**Finding a crystal with a wanted density of states near the Fermi level among crystals that contain titanium**

Which of 13 crystals that contain titanium has a density of states near the Fermi level of 0.360 states/eV per atom, within 0.020 states/eV per atom? We compute the density of states near the Fermi level one candidate at a time with LDA in SIESTA. Each candidate's mean nearest-neighbour distance, from earlier calculations:

```
candidate,structure,mean nearest-neighbour distance (Å)
Hf2Ti2NbN5,Cm,2.126
TiTaSi4,Amm2,2.487
ZrHf2Ti2N5,Imm2,2.171
Hf2Ti2TaN5,R3m,2.159
TiZn2,cubic Laves,2.595
Ti2CuRu,P2_1/m,2.472
TiSnTe4,P3m1,2.847
TiSeS,P2_1/m,2.430
TiReSeS3,P3m1,2.408
HfTiSi3Ge,C2,2.580
TiNbC2,R-3m,2.169
Ca2TiRuO6,Pmm2,2.013
HfTiCN,R3m,2.171
```

Following earlier results for crystals that contain titanium, in which a larger mean nearest-neighbour distance mostly came with a higher density of states near the Fermi level, the choice is made accordingly.

The search begins with Ti2CuRu, at 0.830 states/eV per atom. Too high. Next is Ca2TiRuO6, with the smaller mean nearest-neighbour distance of 2.013 Å, giving 0.331 states/eV per atom. By a straight line through the last two results, the target lies at a mean nearest-neighbour distance of about 2.040 Å. The closest remaining crystal, Hf2Ti2NbN5 (2.126 Å), gives 0.305 states/eV per atom. The result for Hf2Ti2NbN5 moved away from the target, against the rule of thumb, so the mean nearest-neighbour distance is not all that counts. The search continues. Since the value is too low, we pick ZrHf2Ti2N5 with its larger mean nearest-neighbour distance (2.171 Å) and obtain 0.360 states/eV per atom. The result is within tolerance, so this is the crystal sought, and the search ends after four runs.